Among 12 crystals that contain aluminium, one with an effective hole mass of 0.237 mₑ ± 0.040 mₑ is sought. Each candidate is calculated in turn, using PBEsol in VASP. Previously calculated minimum direct gaps of the candidates are as follows.

```json
[
  {"candidate": "Al4Sb3P", "structure": "P-43m", "minimum direct gap (eV)": 0.9},
  {"candidate": "Al3Ga2As4N", "structure": "I-4m2", "minimum direct gap (eV)": 0.4},
  {"candidate": "Al4InSb5", "structure": "Cm", "minimum direct gap (eV)": 1.0},
  {"candidate": "Sc2AlGaN4", "structure": "Pmmm", "minimum direct gap (eV)": 0.7},
  {"candidate": "Lu2ScAlO6", "structure": "C2/m", "minimum direct gap (eV)": 3.8},
  {"candidate": "ScAl2BiO6", "structure": "R32", "minimum direct gap (eV)": 2.5},
  {"candidate": "Al3Ga2P4N", "structure": "Cm", "minimum direct gap (eV)": 1.1},
  {"candidate": "ScAl2InO6", "structure": "P-3m1", "minimum direct gap (eV)": 3.1},
  {"candidate": "Y2Al5N7", "structure": "R-3m", "minimum direct gap (eV)": 1.4},
  {"candidate": "Al6Sb3As2P", "structure": "Pm", "minimum direct gap (eV)": 0.5},
  {"candidate": "LuScAl2O6", "structure": "P4/mmm", "minimum direct gap (eV)": 2.6},
  {"candidate": "ScAl2GaN4", "structure": "R3m", "minimum direct gap (eV)": 2.2}
]
```

Earlier results for crystals that contain aluminium show that those with a larger minimum direct gap mostly have a larger effective hole mass. This guides the choice of candidates.

The search begins with ScAl2GaN4, which gives 0.680 mₑ.

Above target. Al3Ga2P4N, whose minimum direct gap is smaller at 1.1 eV, gives 0.308 mₑ.

From a straight line through the last two points, the target corresponds to a minimum direct gap of about 0.9 eV. Al4Sb3P, at 0.9 eV, comes nearest among those left and yields 0.197 mₑ.

With a target of 0.237 mₑ, this crystal meets the criterion, and no further crystals are needed.